The search looks among 14 crystals that contain silver for one with a mean nearest-neighbour distance of 2.6163 Å ± 0.0300 Å. Candidates are calculated one by one with PBE in GPAW.

The mean atomic mass of each candidate is known in advance:

\begin{tabular}{lr}
\hline
candidate & mean atomic mass (u) \\
\hline
KAg2PS4 (I-42m) & 52 \\
Mn2GaAg4Sn (R-3m) & 91 \\
Ca3Ag3As2P (P-62m) & 69 \\
Na2AgAs (Cmcm) & 57 \\
AgPb3 (Fm-3m) & 182 \\
ZrAg5 (F-43m) & 105 \\
ZnAg2 (I4/mmm) & 94 \\
Hf2AlAgO6 (P4/mmm) & 59 \\
Li3AgCl4 (Pm-3m) & 34 \\
CoAg (WC type) & 83 \\
CoAgRu2 (P6/mmm) & 92 \\
NaLi2AgS2 (P-4m2) & 35 \\
CuAgHgI4 (P222) & 126 \\
Cu3AgRu2S6 (C2/m) & 58 \\
\hline
\end{tabular}

The search draws on a trend seen earlier for crystals that contain silver: a higher mean atomic mass mostly comes with a larger mean nearest-neighbour distance.

1. We start with Mn2GaAg4Sn: 2.7594 Å.
2. The result exceeds the target. Moving to a lower mean atomic mass, we take Ca3Ag3As2P (69 u), which gives 2.8226 Å.
3. Against expectation, Ca3Ag3As2P moves the result away from the target. The mean atomic mass is therefore not the only factor, and further candidates follow. Since the value is above the target, the next candidate has a lower mean atomic mass: NaLi2AgS2 at 35 u, giving 2.6357 Å.

This is the crystal the search was looking for.